### TaB2 (P6/mmm): the pressure required for a specified lattice parameter a

To locate the pressure giving a lattice parameter a of 3.084 Å (within 0.001 Å) for TaB2 (P6/mmm), a series of PBEsol calculations was run in CP2K. The grid of settings comprised 0, 2, 4 and 8 GPa only.

The search began at 8 GPa, where the value was 3.061 Å.

The run so far had given a value that was too low. The next setting, 2 GPa, was taken on the side indicated because pressure usually shortens the lattice parameters. It yielded 3.078 Å.

A linear estimate from the last two runs placed the target near -0.1 GPa, so the next run was made at 0 GPa, the closest available setting. It gave 3.084 Å.

This was within the tolerance, and the search ended.